Among 9 films with (10-10) faces that contain antimony, we look for one whose electron affinity comes to 3.084 eV, allowing 0.030 eV either way. We calculate the electron affinity with HSE06@PBE in GPAW 26.7.0, one crystal at a time. These calculations did not relax the structures themselves. The structures had already been relaxed with PBEsol. For each candidate, the band gap is already known from earlier calculations. The table that follows lists them.

| candidate | crystal structure | film | band gap (eV) |
|---|---|---|---|
| Al6SbAs5(10-10) | P31m | 12.2 Å | 1.984 |
| Al6SbAs3P2(10-10) | P31m | 12.0 Å | 2.200 |
| Li6SbAs(10-10) | R-3m | 6.5 Å | 1.081 |
| AlSb(10-10) | wurtzite | 3.8 Å | 2.481 |
| Ga3Sb2As(10-10) | – | 11 Å, As at the surface | 1.105 |
| Ga3SbAs2(10-10) | – | 10 Å, Sb at the surface | 0.758 |
| GaSb(10-10) | wurtzite | 7.5 Å | 1.059 |
| Ga3Sb2P(10-10) | – | 11 Å, P at the surface | 0.916 |
| Al3In3SbAs3P2(10-10) | P31m | 18.6 Å | 1.649 |

Earlier calculations on films with (10-10) faces that contain antimony show a trend that guides our choice: crystals of this kind with a larger band gap mostly have a smaller electron affinity.

Our first choice is GaSb(10-10), and the calculation gives 3.734 eV.

Since the value exceeds the target, the next candidate should have a larger band gap. The calculation for Al6SbAs5(10-10), whose band gap is 1.984 eV, gives 3.619 eV.

The result is above the target. Moving to a larger band gap leads to AlSb(10-10), whose band gap is 2.481 eV. The calculation gives 3.073 eV.

This falls within the tolerance, so the search is complete after three runs, and this crystal is our answer.